For MgZn2O3 (Cmc2_1) we are looking for the strain along [010] under uniaxial stress that gives a uniaxial stress of 0.89 GPa, with a tolerance of 0.20 GPa. The calculations use rigid-ion Morse in LAMMPS. Keep in mind that runs are possible only at -1.6, -0.8, +0.8 and +1.6 %, and at no other setting.

The first run is at -0.8 %, and it gives -0.75 GPa.

The value so far is too low. We know that more stretching needs more tensile stress, so the next setting should be on the side this points to. That is +0.8 %, and it gives 0.77 GPa. That is within the tolerance, and the search stops after two runs.